Calculations with PBE (SIESTA 5.4.2) are used to find the share of Cd replaced by Hg that brings the lattice parameter c of CdS (wurtzite) to 6.83 Å, within 0.01 Å. Calculations are available only at the following settings: 0, 25, 50 and 75 %.

At 50 %, the initial calculation yields 6.88 Å. Too high. To determine the trend, a second run is made at 75 %, yielding 6.89 Å.

Since the previous step increased the deviation, the next setting is 25 %, on the other side, with 6.86 Å. The last step moved toward the target but not far enough. The next run, at 0 %, gives 6.84 Å. With this result inside the tolerance, the search concludes after four runs.

All runs described above are listed below in the order performed.

| share replaced (%) | c (Å) |
|---|---|
| 50 | 6.88 |
| 75 | 6.89 |
| 25 | 6.86 |
| 0 | 6.84 |